Goal: find the biaxial strain in the (0001) plane that brings the in-plane stress of MgHgSe2 (R3m) to 0.59 GPa, give or take 0.10 GPa. Method: MACE-MPA-0, code: MACE. Calculations can be done at -1.6, -0.8, +0.8 and +1.6 %, and at no other setting.

We start at +1.6 % and get 1.23 GPa.

Our last value was too high, and since more stretching needs more tensile stress, we know where to look next. The run at −0.8 % gives −0.65 GPa.

A linear estimate from the last two runs points to about +0.78 %. We run at the closest available setting, +0.8 %, and get 0.63 GPa.

This is within the tolerance, and the search is complete after three runs.